We search for the pressure at which the lattice parameter b of Ge5TeSe4 (C2/m) reaches 4.015 Å within 0.002 Å, using r2SCAN calculations in VASP. The available settings are limited to 0, 0.5, 1, 1.5 and 2 GPa.

At 2 GPa, the first calculation yields 3.986 Å. The current value is too low. Since pressure usually shortens the lattice parameters, the next run uses 1 GPa and gives 4.006 Å. The last two runs define a straight line that meets the target at about 0.55 GPa. We therefore calculate at 0.5 GPa, the nearest option, which gives 4.016 Å. The result meets the target of 4.015 Å within the tolerance, so the search stops after three runs.